## Target mean nearest-neighbour distance for Li2Mg3Au (P-3m1): a search over the thickness of a film with (10-10) faces

To find the thickness of a film with (10-10) faces for which the mean nearest-neighbour distance of Li2Mg3Au (P-3m1) is 2.7669 Å (within 0.0002 Å), I ran a series of PBEsol calculations in GPAW. Only 4, 8, 12 and 16.1 Å can be used as settings.

I started at 12 Å, which gives 2.7664 Å. Because the result is too low and a single point gives no direction, the next run was at 16.1 Å. It yields 2.7658 Å. That moved the result away from the target, so the next run was on the other side, at 8 Å. It yields 2.7669 Å. This falls within the tolerance, which ends the search after three runs.